Screening crystals of two elements for a target refractive index

This search covers 10 crystals of two elements and targets a refractive index of 1.953 within 0.030. The refractive index is calculated for each candidate in turn, with LDA in Quantum ESPRESSO.

Earlier calculations provide the following band gaps for the candidates.

```
candidate,band gap (eV)
MgC2 (rutile),2.25
CsCl (CsCl type),4.99
SrSe (rock salt),1.90
GaN (zinc blende),1.94
SnO2 (P3_221),1.49
SrS (rock salt),2.14
CaSe (rock salt),1.70
SnO2 (Fd-3m),1.74
SrO (rock salt),3.13
AlAs (zinc blende),1.31
```

In earlier results for crystals of two elements, candidates with a larger band gap were mostly those with a lower refractive index. This informs which one we try next.

1. The first candidate is CaSe, with a refractive index of 2.458.
2. The value is above the target. The next candidate should have a larger band gap. SrO has 3.13 eV, and it gives 1.968.

This crystal is the one we were looking for, and the search ends here after two runs.